Here the aim is to adjust the biaxial strain in the (001) plane until the volume per atom of AlCo (CsCl type) comes within 0.01 Å³ of 11.52 Å³. Each run is a calculation with rVV10 in VASP. The available settings are limited to -1.5, -1, -0.5 and 0 %, and the answer must be sought among these.

At 0 %, the calculated value is 11.69 Å³.
Our result is too high, and we use what is known to decide the next step. As stretching a crystal usually gives it more volume, the appropriate setting is −1 %. With it we obtain 11.57 Å³.
The last two runs define a straight line, which crosses the target at approximately −1.42 %. At the nearest available setting, −1.5 %, we obtain 11.52 Å³.
The result meets the target of 11.52 Å³ within the tolerance, and no further runs are needed.